**Locating the biaxial strain in the (0001) plane at which NaS (P-62m) reaches a target band gap**

Target: a band gap of 0.848 eV for NaS (P-62m), within 0.006 eV. Variable: biaxial strain in the (0001) plane. Method: PBE in VASP 6.6.1. Runs are available only at -2, -1, 0, +1 and +2 %.

Starting at 0 %, the calculation gives 0.880 eV.
Above target, direction not yet known. A second run at -1 % yields 0.850 eV.
The target was 0.848 eV. This result is within tolerance, and the search stops here.